### Finding the right effective hole mass among crystals of space group Cm

To find which of 10 crystals of space group Cm reached an effective hole mass of 1.67 mₑ, within 0.06 mₑ, candidates were calculated singly with PBEsol in SIESTA. Earlier calculations had already given the band gap of each candidate, as listed below.

| candidate | band gap (eV) |
|---|---|
| ScAl3O6 | 4.22 |
| Zn2Cd2HgSe3S2 | 0.56 |
| AlB3P4 | 0.36 |
| Al4InSb5 | 1.11 |
| Y4Sc2GaInN8 | 0.69 |
| ZrHfTiNi3Sn3 | 0.48 |
| Sc2AlN3 | 1.23 |
| Al2Ga3Sb2As2P | 0.52 |
| Ge3Te2S | 0.45 |
| ZnPbS2 | 0.91 |

Earlier results for crystals of space group Cm showed that those with a larger band gap mostly had a larger effective hole mass, and this guided the choice.

The search began with Ge3Te2S, which gave 0.06 mₑ. Too low, and the search moved to a larger band gap, choosing ScAl3O6 (4.22 eV), which gave 2.02 mₑ. That was too high, so the next candidate had a smaller band gap: Sc2AlN3, with 1.23 eV. It gave 0.42 mₑ. That was where the search stopped. Both the earlier results and the guiding rule pointed to a band gap between 1.23 eV and 4.22 eV, but none of the remaining candidates sat in that window. ScAl3O6 had come closest, at 2.02 mₑ.